Target minimum direct gap among crystals of space group R3m

The question here is which of 14 crystals of space group R3m has a minimum direct gap of 4.5 eV, to within 0.1 eV. We calculate the minimum direct gap for one candidate at a time with WC in SIESTA 5.4.2. The mean atomic mass of all candidates is already available, as shown in the following table.

```
candidate    mean atomic mass (u)
Zn3Cd2SeS4                  62.82
Al5Sb4As                    69.69
Zn3Cd2Se2S3                 67.51
RbIO3                       52.07
AlIn6As3P4                  76.04
ZnCd4Te4Se                 110.44
GeSnTeSe                    99.48
Zn2TeSe                     84.33
MgZnO2                      30.42
SnPbSeS                    109.24
InAlSb2                     96.33
NaAgCl2                     50.44
KClO3                       24.51
HfPbO3                      86.74
```

In earlier work on crystals of space group R3m, the minimum direct gap has generally been smaller where the mean atomic mass is higher, so we pick candidates with that in mind. The first candidate is AlIn6As3P4, and its minimum direct gap comes out as 0.2 eV. The result is too low. Choosing a lower mean atomic mass, we take KClO3, whose mean atomic mass is 24.51 u, and get 4.5 eV. The result meets the target of 4.5 eV, so this is the crystal we wanted.